## A target maximum zone-centre phonon frequency without LO shift among crystals that contain niobium

Among 13 crystals that contain niobium, one with a maximum zone-centre phonon frequency without LO shift of 166 cm⁻¹ is sought, within 40 cm⁻¹. The maximum zone-centre phonon frequency without LO shift comes from SevenNet-0 runs in SevenNet, one candidate after the other.

Each candidate's mean atomic mass, known beforehand, is given below.

| candidate | mean atomic mass (u) |
|---|---|
| HfNbFe4 (F-43m) | 82.5 |
| ScNbO4 (Cmmm) | 33.6 |
| LiNb2HO6 (R3) | 29.0 |
| NbN (zinc blende) | 53.5 |
| ZrNb3O8 (P2/m) | 41.5 |
| Nb2SiS (Imm2) | 61.5 |
| Li2TaNbO6 (R-3) | 38.4 |
| Sr2TiNbO6 (I4/m) | 41.2 |
| TaNbH2O6 (R3) | 37.2 |
| Nb2CO (Imm2) | 53.5 |
| TaNb3C4 (Pm-3m) | 63.5 |
| TaNbCo2 (P4/mmm) | 97.9 |
| NbWC (P4/nmm) | 96.3 |

In earlier results for crystals that contain niobium, mean atomic mass and maximum zone-centre phonon frequency without LO shift mostly move in opposite directions. A candidate with a higher mean atomic mass is therefore expected to have a lower maximum zone-centre phonon frequency without LO shift.

The search starts with ScNbO4, which gives 743 cm⁻¹. Above the target. TaNb3C4 has a higher mean atomic mass, 63.5 u, and gives 489 cm⁻¹. Since the value is too high, HfNbFe4 is tried next for its higher mean atomic mass of 82.5 u. It gives 295 cm⁻¹. By a straight line through the two latest results, the target lies near a mean atomic mass of 95.1 u. NbWC, at 96.3 u, is nearest and gives 607 cm⁻¹. The result for NbWC moved away from the target, against the rule of thumb. So the mean atomic mass is not all that counts. The search continues. Since the value is too high, TaNbCo2 is tried next for its higher mean atomic mass of 97.9 u. It gives 175 cm⁻¹. This crystal meets the target of 166 cm⁻¹, and the search ends after five runs.